The aim was to find which of 11 crystals of three elements had a minimum direct gap of 0.703 eV, within 0.100 eV. The minimum direct gap was calculated for one candidate at a time with PBEsol in VASP.

Earlier calculations had already given the formation energy for every candidate, as shown in the following table.

| candidate | formation energy (eV/atom) |
|---|---|
| KNbO2 (P6_3/mmc) | -2.237 |
| CsPbI3 (Amm2) | -1.182 |
| La3NbO7 (Pnma) | -3.418 |
| ZrSnC2 (P-4m2) | 0.367 |
| Zr3TiSe8 (I-42m) | -1.044 |
| HfSiO4 (P4/nbm) | -3.206 |
| CsKSe (half-Heusler) | -1.057 |
| Li5TaO5 (C2/m) | -2.412 |
| CsNa2P (Heusler) | -0.180 |
| YTaO4 (P2/c) | -3.374 |
| RbLaSe2 (R-3m) | -1.784 |

The choice of the next candidate was guided by earlier results for crystals of three elements: in these, a higher formation energy was mostly found together with a smaller minimum direct gap.

The search began with Li5TaO5, whose minimum direct gap came out as 3.819 eV. Since the value was too high, ZrSnC2 was calculated next, as its formation energy of 0.367 eV/atom was higher. The result was 0.555 eV. A linear estimate from the last two results placed the target near a formation energy of 0.241 eV/atom. The closest remaining candidate was CsNa2P, at -0.180 eV/atom, which gave 0.954 eV. The search closed without a result. From the values obtained and the rule that guided the choice of candidates, the formation energy sought lay between -0.180 eV/atom and 0.367 eV/atom. Of the candidates still untried, none fell between these limits. Among the crystals computed, ZrSnC2 was closest, at 0.555 eV.